Sought is the strain along [0001] under uniaxial stress that brings the density of Ta3AlC2 (P6_3/mmc) to 12.67 g/cm³, to within 0.02 g/cm³, as calculated with MACE-MPA-0 in MACE 0.3.16. The setting must be one of -3, -1.5, 0, +1.5 and +3 %, as no other runs are possible.

To begin, 0 % is tried, giving 12.50 g/cm³. Here the value is too low. It is known that stretching a crystal usually lowers its density, so -1.5 % is chosen next. The run gives 12.59 g/cm³. A straight line through the last two runs reaches the target at about -2.8 %. The nearest available setting is -3 %, which gives 12.67 g/cm³. The search therefore ends here, after three runs, with a result close enough to 12.67 g/cm³.

All runs described above are listed below in the order in which they were made.

| strain (%) | density (g/cm³) |
|---|---|
| 0 | 12.50 |
| -1.5 | 12.59 |
| -3 | 12.67 |